In this exercise we ask at which biaxial strain in the (001) plane the density of ScIn3N4 (Pm-3m) reaches 7.89 g/cm³, within 0.02 g/cm³. We answer it with SCAN calculations in VASP 6.6.1. For this exercise, a calculation can be done at -4.5, -3, -1.5 and 0 %, but not in between or beyond these values.

Run one is at 0 % and yields 7.51 g/cm³.

The current value is too low, and stretching a crystal usually lowers its density. Both together point to -3 % as the next setting. Running it gives 7.76 g/cm³.

Drawing a straight line through the last two points, we expect the target near -4.6 %. We run the closest setting, -4.5 %, and get 7.88 g/cm³.

This meets the target of 7.89 g/cm³ within the tolerance, which took three runs in all.